Among 14 crystals of space group Cm that contain oxygen, which one has a shear modulus of 82 GPa, to within 2 GPa? Candidates are calculated one after the other with SevenNet-l3i5 in SevenNet 0.13.0. For all candidates, the formation energy has already been calculated. The values are collected below.

| candidate | formation energy (eV/atom) |
|---|---|
| MgZnSi2O6 | −2.307 |
| Al3In2CuO8 | −2.129 |
| HfZnO3 | −2.535 |
| Mg4ZnCd2O7 | −1.955 |
| Zn4CdGeO6 | −1.231 |
| Mg2Zn2Cd2SO5 | −1.471 |
| Lu2AlGaO6 | −2.908 |
| Mg4Zn3O7 | −2.105 |
| ScAl3O6 | −3.105 |
| MgZn2Cd3O6 | −1.399 |
| Zn3CdO4 | −1.310 |
| SnSiO3 | −1.946 |
| MgZn6CdO8 | −1.521 |
| Mg4ZnCdO6 | −2.155 |

Among crystals of space group Cm that contain oxygen, a higher formation energy has mostly been found together with a lower shear modulus in earlier results, and the search is directed accordingly. Mg4ZnCd2O7 is taken as the first candidate. The calculated shear modulus is 67 GPa. As the result is too low, a candidate with a lower formation energy is taken next. For MgZnSi2O6 (−2.307 eV/atom), the calculation gives 48 GPa. Contrary to expectation, the result for MgZnSi2O6 is further from the target. The formation energy alone does not account for the behaviour, and the search continues. Since the result falls short of the target, the next candidate should have a lower formation energy. ScAl3O6, at −3.105 eV/atom, is selected and yields 81 GPa. This crystal meets the criterion, and no further candidates need to be examined.